The minimum direct gap of AlGaO3 (R32) should come to 4.124 eV, within 0.008 eV. I searched for the biaxial strain in the (10-10) plane that does this, using PBE in the unnamed plane-wave code. Keep in mind that the settings are limited to -3.6, -2.4, -1.2 and 0 %.

The first run, at 0 %, gave 3.903 eV.

My first run was at an end of the range. The value came out too low. That leaves settings on one side only, so I moved to -1.2 %. It gives 4.013 eV.

From the last two runs, a linear estimate gives roughly -2.4 %. So I ran -2.4 %, the nearest setting. That gave 4.103 eV.

Still short of the target, though the direction was right. I tried -3.6 % next. The result was 4.123 eV.

This lies within the tolerance of the target. The search took four runs.